# Screening crystals that contain aluminium for a chosen minimum direct gap

Out of 11 crystals that contain aluminium, we want the one with a minimum direct gap of 2.041 eV, within 0.100 eV. Candidates are calculated in turn with revPBE, using VASP 6.6.1. Structure relaxation was done first, with PBE, and the values here build on those structures. This table gives the known mean atomic mass for every candidate.

```json
[
  {"candidate": "Al2Ga2AsP3", "structure": "Amm2", "mean atomic mass (u)": 45.16},
  {"candidate": "AlIn2As2P", "structure": "P3m1", "mean atomic mass (u)": 72.91},
  {"candidate": "Sc2Al3BN6", "structure": "P3m1", "mean atomic mass (u)": 22.14},
  {"candidate": "Al2O3", "structure": "R3m", "mean atomic mass (u)": 20.39},
  {"candidate": "Al2O3", "structure": "C2/m", "mean atomic mass (u)": 20.39},
  {"candidate": "Al5AsP4", "structure": "I-4", "mean atomic mass (u)": 33.37},
  {"candidate": "AlGa2As2P", "structure": "Imm2", "mean atomic mass (u)": 57.87},
  {"candidate": "Al2CS", "structure": "P3m1", "mean atomic mass (u)": 24.51},
  {"candidate": "Sc3AlO6", "structure": "R3", "mean atomic mass (u)": 25.78},
  {"candidate": "Y2Al3BN6", "structure": "P3m1", "mean atomic mass (u)": 29.47},
  {"candidate": "HfAlN2F", "structure": "P-6m2", "mean atomic mass (u)": 50.50}
]
```

Earlier results for crystals that contain aluminium show that those with a higher mean atomic mass mostly have a smaller minimum direct gap. We use this to choose the next candidate. The first candidate is Sc3AlO6, and its minimum direct gap comes out as 4.479 eV. That is too high, so the next pick has a higher mean atomic mass: AlGa2As2P, at 57.87 u. It gives 1.166 eV. Fit a straight line to the last two results and the target falls at a mean atomic mass of roughly 49.39 u. We take HfAlN2F, with 50.50 u, and get 1.954 eV. That is close enough to 2.041 eV. This crystal is the answer, and the search took three runs.